We look for a crystal among 10 crystals that contain copper with a net spin moment per atom of 0.771 μB, to within 0.020 μB. Each candidate is calculated separately, using LAK in VASP 6.6.1. Before these calculations, the structures had been relaxed with PBEsol. For each candidate, the density of states near the Fermi level is already available from earlier calculations. The values are as follows.

\begin{tabular}{lrr}
\hline
candidate & structure & DOS within 0.2 eV of the Fermi level (states/eV per atom) \\
\hline
Al2Co2Cu & R3m & 0.503 \\
Al4CoCu3 & P3m1 & 0.350 \\
NiCu2Pt & R3m & 0.517 \\
ZnCuO2 & P-4m2 & 0.362 \\
CoCuAgSn & F-43m & 0.276 \\
K4CuAs2 & R-3m & 0.377 \\
Co3Ni3Cu2 & P4mm & 0.626 \\
CoCuPt & P3m1 & 0.670 \\
AlCoNiCu & I-4m2 & 0.625 \\
InCo3NiCu3 & P-6m2 & 0.704 \\
\hline
\end{tabular}

The search is guided by a trend seen in earlier results for crystals that contain copper. Those with a higher density of states near the Fermi level mostly also have a larger net spin moment per atom.

1. Our first calculation, for CoCuAgSn, gives a net spin moment per atom of 0.428 μB.
2. The result is below the target. We move to a crystal with a higher density of states near the Fermi level, Al2Co2Cu at 0.503 states/eV per atom, and obtain 0.718 μB.
3. A straight line through the last two results puts the target at a density of states near the Fermi level of about 0.544 states/eV per atom. Of the candidates left, NiCu2Pt comes nearest (0.517 states/eV per atom), and it gives 0.242 μB.
4. With NiCu2Pt, the value moved away from the target instead of toward it. The density of states near the Fermi level alone does not decide the outcome, and we continue. Since the value is too low, we pick CoCuPt, whose density of states near the Fermi level is higher at 0.670 states/eV per atom. The calculation gives 0.758 μB.

Since this matches 0.771 μB within the tolerance, the search ends with this crystal.